The biaxial strain in the (100) plane is varied until the volume per atom of HfFe5Ge2Sn2 (Cm) comes to 16.369 Å³, within 0.040 Å³. The runs use PBE in the unnamed plane-wave code. The search is limited to the settings 0, +1, +2 and +3 %, since runs are possible there and nowhere else.

Starting at 0 %, the calculation gives 16.276 Å³. The current result is too low, and stretching a crystal usually gives it more volume. The search therefore continues with +2 %, which gives 16.716 Å³.

The target is enclosed by the runs at 0 % and +2 %. The next run, at +1 %, lies between them and gives 16.496 Å³. The search ends without a match. Between 0 % and +1 %, two adjacent settings, the result passes 16.369 Å³, yet neither lands within the tolerance. 0 % comes closest, giving 16.276 Å³. Interpolating linearly between them gives a setting of about +0.4 %.